## Matching a wanted density of states near the Fermi level within films with (010) faces

Among 13 films with (010) faces, I looked for one with a density of states near the Fermi level of 0.369 states/eV per atom, within 0.030 states/eV per atom. I calculated the density of states near the Fermi level with PBEsol in GPAW, one candidate at a time. For reference, this table shows the mean nearest-neighbour distance of each candidate from earlier calculations.

| candidate | crystal structure | film | mean nearest-neighbour distance (Å) |
|---|---|---|---|
| Ca3Au(010) | Pnma | 14.6 Å | 2.99 |
| SrAl2Ga2(010) | Imm2 | 8.9 Å | 2.75 |
| AlCo2Ir(010) | Immm | 4.1 Å | 2.42 |
| MoSi2C3(010) | Imm2 | 14.4 Å | 1.86 |
| VW2Si6(010) | Immm | 11.7 Å | 2.53 |
| Mn2Fe3Ni5B10(010) | – | 7 Å, Mn at the surface | 1.92 |
| Zr3MoC4(010) | C2/m | 6.5 Å | 2.11 |
| Ba2SiGe(010) | Amm2 | 10.0 Å | 2.90 |
| Hf4ZnSn(010) | C2/m | 5.4 Å | 2.88 |
| WMo2(010) | Cmmm | 20.0 Å | 2.68 |
| CuSe2(010) | Pnnm | 6.1 Å | 2.42 |
| InCoAuBi(010) | Pmn2_1 | 21.3 Å | 2.64 |
| CrPbO4(010) | Cmmm | 6.7 Å | 1.95 |

In my earlier results for films with (010) faces, those with a larger mean nearest-neighbour distance mostly also have a higher density of states near the Fermi level. I used this to guide the choice, but only within films with (010) faces. I calculated CrPbO4(010) first. The result was 0.430 states/eV per atom. The value lies above the target, so I went on to MoSi2C3(010), whose mean nearest-neighbour distance is smaller (1.86 Å). It gave 0.389 states/eV per atom. This crystal is the one I was looking for, so the search ends here.